## Ga4Bi2SbP (I-42m): adjusting share of Ga replaced by Al to reach a set lattice parameter a

Task: find the share of Ga replaced by Al at which the lattice parameter a of Ga4Bi2SbP (I-42m) reaches 6.0650 Å, within 0.0020 Å. Calculations with PBEsol in VASP answer this. The available settings are 0, 25, 50, 75 and 100 %, and nothing in between can be run.

The first run, at 0 %, gives 6.0306 Å. Already at an end of the range, the first run gave a value that is too low. That leaves settings on one side only. Next is 25 %, which gives 6.0404 Å. The last step went the right way but not far enough. Next comes 50 %, further on. It gives 6.0485 Å. Right direction, too short a step. Moving on to 75 % gives 6.0572 Å. The last two results, joined by a straight line, point to about 97 %. At 100 %, the closest setting, the value is 6.0652 Å. This lies within the tolerance. Done in five runs.